# Search among crystals that contain hafnium for a specified mean nearest-neighbour distance

Which of 13 crystals that contain hafnium has a mean nearest-neighbour distance of 1.880 Å, within 0.030 Å? The mean nearest-neighbour distance is calculated with PET-OMat-S+D3(BJ) in UPET, one candidate at a time.

Known values of the mean atomic mass are given for all candidates in the following table.

| candidate | mean atomic mass (u) |
|---|---|
| Hf4Si2GeSnO16 (P-4m2) | 51 |
| ZrHfS4 (P-3m1) | 66 |
| HfPdSi (Pnma) | 104 |
| HfSiC2 (P-4m2) | 58 |
| Cs4ZrHfI7Br5 (P1) | 116 |
| Hf4P4C (I4/mmm) | 94 |
| Ba2HfTiO6 (P4/mmm) | 60 |
| ZrHf3S8 (C2/m) | 74 |
| ZrHfSi2Ge2N8 (Pm) | 42 |
| HfMoO5 (Pm) | 51 |
| HfTiO4 (I4_1/a) | 48 |
| Hf2CN4 (P-3m1) | 61 |
| Hf3SnO8 (P-43m) | 65 |

The choice is guided by earlier results for crystals that contain hafnium, in which the mean nearest-neighbour distance is mostly larger where the mean atomic mass is higher.

For Ba2HfTiO6, the first candidate, a mean nearest-neighbour distance of 2.184 Å is calculated. As the value lies above the target, ZrHfSi2Ge2N8 is selected, having a lower mean atomic mass of 42 u. It gives 1.821 Å. A straight line through the last two results puts the target at a mean atomic mass of about 45 u. Of the remaining candidates, HfTiO4 comes nearest (48 u) and gives 1.900 Å. The crystal looked for is thus identified, its result matching the target of 1.880 Å.